Our goal is a minimum direct gap of 1.88 eV, within 0.10 eV, and the candidates are 11 crystals of two elements. Each is calculated separately with PBE using VASP 6.6.1. Before these calculations, the crystal structures had been relaxed with a different method, namely r2SCAN.

For each candidate, the mean atomic mass is known in advance, as shown in the following table.

```
candidate,mean atomic mass (u)
SiC (P3m1),20.05
SiSn (wurtzite),73.40
SiO2 (C222_1),20.03
Y2O3 (P2_1/m),45.16
Nb2O5 (Pbam),37.97
InI (Cmcm),120.86
In2O3 (P-3m1),55.53
Si5Ge (Imm2),35.51
La2O3 (P-3m1),65.16
SiC (zinc blende),20.05
La2O3 (P6/mmm),65.16
```

The choice of candidates is guided by what earlier results show for crystals of two elements, namely that those with a higher mean atomic mass mostly have a smaller minimum direct gap. The first candidate is SiSn, and its minimum direct gap comes out as 0.19 eV. Because the last value is too low, the next candidate should have a lower mean atomic mass. Y2O3, at 45.16 u, is chosen and yields 2.83 eV. From the last two points, a straight line reaches the target at a mean atomic mass of about 55.32 u. We therefore calculate In2O3, whose mean atomic mass of 55.53 u is closest, and obtain 0.79 eV. At this point the search comes to an end without finding the crystal it was after. Both the guiding rule and the earlier results indicate a mean atomic mass between 45.16 u and 55.53 u, but among the candidates not yet tried there is none whose mean atomic mass lies between these bounds. The closest of the computed values was that of Y2O3, namely 2.83 eV.